Which of 15 crystals that contain bismuth has a minimum direct gap of 1.23 eV, within 0.09 eV? The minimum direct gap is calculated for one candidate at a time with LDA in GPAW 26.7.0. All structures are those obtained by prior relaxation with rev-vdW-DF2. For each candidate the mean atomic mass is known beforehand:

\begin{tabular}{lrr}
\hline
candidate & structure & mean atomic mass (u) \\
\hline
LiBiNF & P3m1 & 62.23 \\
TaPb2BiO6 & Pmm2 & 90.03 \\
GeBiSbTe4 & R3m & 130.54 \\
CuBiO2 & Pma2 & 76.13 \\
AlBiO3 & P4mm & 56.79 \\
GeBi2Sb2Te7 & P3m1 & 135.61 \\
CdBi4Te7 & P-3m1 & 153.46 \\
GeSnBi4Te8 & C2/m & 146.29 \\
SnBi2Sb2Te7 & P3m1 & 139.45 \\
AgBiNCl & R3m & 91.58 \\
BiBr3 & P2\_1/c & 112.17 \\
Ge2BiSbS5 & P3m1 & 70.70 \\
AgBiS2 & P3m1 & 95.24 \\
Bi2SeO2 & R3m & 105.79 \\
Ge2BiSb3Te8 & Pm & 124.31 \\
\hline
\end{tabular}

Earlier results for crystals that contain bismuth show that those with a higher mean atomic mass mostly have a smaller minimum direct gap, which guides the choice of candidates.

SnBi2Sb2Te7 is taken first and gives 0.16 eV. Since the value is too low, AgBiNCl follows, with its lower mean atomic mass of 91.58 u. The result is 1.28 eV. This crystal meets the criterion, and the search concludes after two runs.